Films that contain beryllium: picking a crystal with the desired ionisation energy

Among 12 films that contain beryllium, I looked for one with an ionisation energy of 4.914 eV to within 0.060 eV, running PBEsol in the unnamed plane-wave code on one candidate after the other.

The band gap of each candidate is already known from earlier calculations:

```
candidate,crystal structure,film,band gap (eV)
Zn4BeTe2Se3(100),Imm2,8.1 Å,1.738
Zn2BeSe2S(11-20),P3m1,7.6 Å,2.501
MgBe2As2(11-20),P-3m1,15.1 Å,0.599
ZnBeGeSnP4(100),I-4,13.5 Å,0.160
Na2Be2O3(001),P2_1/c,12.3 Å,3.111
Be3CdSeS3(11-20),R3m,9.0 Å,1.667
ZnBeS2(11-20),R3m,7.2 Å,3.039
BeAg2SnS4(100),I-4,11.3 Å,1.224
ZnBe2CdTe3Se(010),Cm,6.2 Å,1.536
BeInN(001),Cmce,5.0 Å,0.856
ZnBeTe2(110),I-42d,6.2 Å,1.326
BeAg2SnSe4(100),I-4,8.8 Å,0.794
```

Among films that contain beryllium, a larger band gap has mostly gone with a higher ionisation energy in earlier results, so the next candidate is chosen accordingly.

For Zn2BeSe2S(11-20), the first candidate, the result is 5.877 eV. To bring the value down, the next candidate has a smaller band gap: BeInN(001) (0.856 eV). The result is 4.308 eV. Drawing a straight line through the last two results gives a band gap of roughly 1.491 eV. The closest remaining match is ZnBe2CdTe3Se(010) at 1.536 eV, with a result of 5.546 eV. A linear estimate from the last two points places the target near a band gap of 1.189 eV. The nearest candidate left is BeAg2SnS4(100) (1.224 eV), which gives 5.352 eV. After four runs, the search ends without a match. Going by the results so far and the rule that guided the search, the crystal we want should have a band gap between 0.856 eV and 1.224 eV, but none of the untried candidates falls in that window. The closest result was that of BeAg2SnS4(100), at 5.352 eV.